**A crystal with the wanted mean nearest-neighbour distance among crystals of space group I-4**

We search 11 crystals of space group I-4 for one with a mean nearest-neighbour distance of 2.51 Å, give or take 0.02 Å, running LDA in CP2K for one candidate at a time. Each candidate comes with a known mean atomic mass, as follows:

| candidate | mean atomic mass (u) |
|---|---|
| YAlIn2N4 | 50.19 |
| AlNO4 | 17.50 |
| MgAlGaSe4 | 62.41 |
| YInAg2S4 | 68.46 |
| YInAg2Se4 | 91.92 |
| ZrSnSe4 | 87.64 |
| GaAg2BS4 | 53.06 |
| MgCuAgSiSe4 | 67.46 |
| CaMgGaAgSe4 | 69.73 |
| YInAg2Te4 | 116.23 |
| Si4Ge5Sn | 59.42 |

The choice follows a trend from earlier results: in crystals of space group I-4, the mean atomic mass and mean nearest-neighbour distance mostly rise together, so a higher mean atomic mass points to a larger mean nearest-neighbour distance.

MgAlGaSe4 goes first, with a mean nearest-neighbour distance of 2.42 Å.

Too low. We pick YInAg2S4 with a higher mean atomic mass of 68.46 u and obtain 2.48 Å.

We fit a straight line to the last two results and find a mean atomic mass of about 71.48 u. Among the rest, CaMgGaAgSe4 (69.73 u) is nearest. It gives 2.50 Å.

The result meets the target of 2.51 Å, so this crystal is the answer.